Calculations with PET-OMAD-S, carried out in UPET, are used to find the thickness of a film with (11-20) faces at which ScAlN2 (R3m) has a mean nearest-neighbour distance of 1.910 Å, to within 0.001 Å. At settings other than 6.6, 8.2, 9.8 and 11.5 Å, no runs could be done.

The calculation at 11.5 Å serves as a starting point and gives 1.919 Å. The value from the first run is too high, and that run used the extreme setting. Accordingly, the search continues on the one remaining side with 9.8 Å, which gives 1.913 Å. The direction was correct, the step too small. Continuing to 8.2 Å gives 1.910 Å. This result is close enough to the target of 1.910 Å, so the search stops here, after three runs in total.